Tuning the density of Co3InN (Pm-3m) through the strain along [111] under uniaxial stress

At which strain along [111] under uniaxial stress does the density of Co3InN (Pm-3m) come to 8.925 g/cm³, within 0.007 g/cm³? Calculations with PBE in VASP answer this. The data set covers -2, -1, 0, +1 and +2 % and no intermediate settings.

The first run, at 0 %, gives 8.907 g/cm³. It is known that stretching a crystal usually lowers its density. With the current value too low, the next setting is -1 %, and it gives 8.942 g/cm³. No setting meets the tolerance. The target of 8.925 g/cm³ lies between the results for -1 % and 0 %, which are neighbouring settings, but neither is close enough. The closer one is -1 %, with 8.942 g/cm³. A straight line between the two results reaches the target at about -0.5 %.